Here is how I looked for the pressure that brings the c-axis phonon-limited resistivity at 300 K of In (I4/mmm) to 7.6 μΩ cm, within 0.1 μΩ cm. All runs used PBEsol in the unnamed code. The setup allows runs at 0, 0.5, 1 and 2 GPa, but not at any other setting.

The run at 0 GPa came first, with 8.1 μΩ cm. After the first result came back too high at an end of the range, the search could only go one way. 0.5 GPa was next in line and returned 7.6 μΩ cm. This lands close enough to the target of 7.6 μΩ cm, and the search ended after two runs.